# The mean nearest-neighbour distance across crystals that contain palladium and the search for a target value

The question: which of 9 crystals that contain palladium has a mean nearest-neighbour distance of 2.76 Å, within 0.02 Å? The mean nearest-neighbour distance is calculated with rSCAN in GPAW, one candidate at a time. The candidates and their known mean atomic mass:

| candidate | mean atomic mass (u) |
|---|---|
| K2PdC2 (P-3m1) | 41.73 |
| Ni2PdPtSi2 (P3m1) | 79.18 |
| GaPd (CsCl type) | 88.07 |
| HfPdGe (half-Heusler) | 119.18 |
| InPd (CsCl type) | 110.62 |
| KPdF3 (cubic perovskite) | 40.50 |
| PdSn2 (fluorite) | 114.61 |
| Ni3PdSi4 (Pm) | 49.35 |
| SrPdAs (P6_3/mmc) | 89.65 |

Earlier results on crystals that contain palladium help here. Where the mean atomic mass is higher, the mean nearest-neighbour distance is mostly larger. The next candidate is chosen on this basis. The first candidate is Ni3PdSi4. Its mean nearest-neighbour distance comes out as 2.30 Å. The result is too low. InPd has a higher mean atomic mass, namely 110.62 u. It comes out at 2.83 Å. We are above the target. We pick a crystal with a lower mean atomic mass. That is GaPd, with 88.07 u, and it gives 2.66 Å. The last result is too low. So the next candidate has a higher mean atomic mass: SrPdAs, at 89.65 u. It gives 2.76 Å. That crystal meets the target of 2.76 Å. The search ends after four runs.